# Crystals that contain chromium: picking one by its volume per atom

Which of these 13 crystals that contain chromium has a volume per atom of 16.49 Å³, within 0.50 Å³? We find out by running PBE in VASP on one candidate at a time.

We already know the mean atomic mass of every candidate, so we list it here:

| candidate | mean atomic mass (u) |
|---|---|
| MnCr2B2 (Pnnm) | 36.1 |
| Hf4CrSi (P4/mcc) | 132.3 |
| Cr6Fe16Si7 (Fm-3m) | 48.3 |
| MnCrO3 (R-3) | 31.0 |
| ZrCr6AlSn5 (P-6m2) | 78.7 |
| Ti2CrCo3 (P6_3/mmc) | 54.1 |
| Ti2Cr2FeBi2 (I4/m) | 96.2 |
| Cr2Al3Si (Fd-3m) | 35.5 |
| Ho4CrAs9 (C2/m) | 99.0 |
| Cr3NiB2C (Cmcm) | 35.5 |
| NbCr2WN2 (P4mm) | 68.1 |
| Ta2CrRuN4 (P3m1) | 71.4 |
| La5CrSn3 (P6_3/mcm) | 122.5 |

For crystals that contain chromium, earlier results tell us something useful: when the mean atomic mass is higher, the volume per atom is mostly larger too. So we let the mean atomic mass steer the search.

We try Ti2CrCo3 first and find 12.44 Å³. That lands too low. We choose ZrCr6AlSn5, which has a higher mean atomic mass of 78.7 u, and get 16.74 Å³. This crystal fits 16.49 Å³, and the search ends here after two runs.